Which of 12 films that contain vanadium has a density of states near the Fermi level of 1.45 states/eV per atom, within 0.04 states/eV per atom? To find out, I calculated the density of states near the Fermi level for one candidate at a time. I used PBE in VASP.

The table below lists the mean nearest-neighbour distance of each candidate. These values come from earlier calculations.

```
candidate        crystal structure                    film  mean nearest-neighbour distance (Å)
TaVC(11-20)                   P3m1                   6.1 Å                               2.0261
VN(11-20)                 P6_3/mmc                   6.9 Å                               1.9587
TiVO4(010)                    Cmmm                   9.9 Å                               1.8936
TaNbVC3(010)                  Imm2                   4.4 Å                               2.1014
TiVBC(110)                       –  8 Å, Ti at the surface                               2.0942
VNi4Mo(010)                      –  7 Å, Mo at the surface                               2.5156
HfVO4(010)                    Cmmm                  13.3 Å                               1.9397
VC(001)                  rock salt                  14.6 Å                               2.0255
V2CN(110)                   P4/mmm                   8.3 Å                               1.9959
HfVPb(001)                       –  7 Å, Pb at the surface                               2.8263
V3Cr2B10(11-20)                  –  8 Å, Cr at the surface                               1.8958
VPtSi(110)            half-Heusler                   8.2 Å                               2.4653
```

We use a trend to guide the search. For films that contain vanadium, earlier results link a larger mean nearest-neighbour distance to a higher density of states near the Fermi level in most cases. The first crystal to be calculated is V2CN(110). It gives 0.81 states/eV per atom. Since the value is too low, the search moves to a larger mean nearest-neighbour distance. The next candidate is VNi4Mo(010), with 2.5156 Å. It gives 1.37 states/eV per atom. This result is too low. So the next candidate should have a larger mean nearest-neighbour distance. I chose HfVPb(001), with a mean nearest-neighbour distance of 2.8263 Å. It gives 1.47 states/eV per atom. The target of 1.45 states/eV per atom is met within the tolerance. The search over crystals took three runs.